At which strain along [010] under uniaxial stress does the minimum direct gap of Cd6TeSe2S3 (Cm) come to 0.28 eV, within 0.01 eV? Calculations with PBEsol, carried out in Quantum ESPRESSO 7.5, are used to answer this. The settings for which runs can be made are limited to -0.8, 0, +0.8 and +1.6 %. Values between or beyond these cannot be calculated.

A first run is made at +1.6 %. It gives 0.41 eV.

The first run, at the extreme setting, gave a value that was too high, which leaves only one direction open. The run at +0.8 % comes next and yields 0.37 eV.

A straight line through the last two runs reaches the target at about -1.00 %. The nearest available setting is -0.8 %, which gives 0.28 eV.

This is within the tolerance, and the search ends here.